Target: a Fermi velocity of 5.5 ×10⁵ m/s, within 0.4 ×10⁵ m/s. Candidates: 8 crystals of the CsCl type. Each is calculated in turn with rVV10 in Quantum ESPRESSO 7.5.

For each candidate, the volume per atom was calculated earlier. The table below collects these values.

| candidate | volume per atom (Å³) |
|---|---|
| GaRu | 14.096 |
| AlRu | 13.820 |
| ZnCu | 13.207 |
| ScRu | 16.749 |
| LaMg | 31.042 |
| ZnAu | 16.535 |
| ZnAg | 16.465 |
| LaIn | 31.229 |

Earlier results cover crystals of the CsCl type. Within this group, the Fermi velocity is mostly lower when the volume per atom is larger. This trend guides the next choice.

Run 1: ZnAu. Result: 14.5 ×10⁵ m/s.

The value lies above the target. So the next candidate should have a larger volume per atom. LaMg is chosen, at 31.042 Å³. Its result is 3.5 ×10⁵ m/s.

The value lies below the target. So the next candidate should have a smaller volume per atom. ScRu is chosen, at 16.749 Å³. Its result is 5.2 ×10⁵ m/s.

This crystal is the one sought. The search ends after three runs.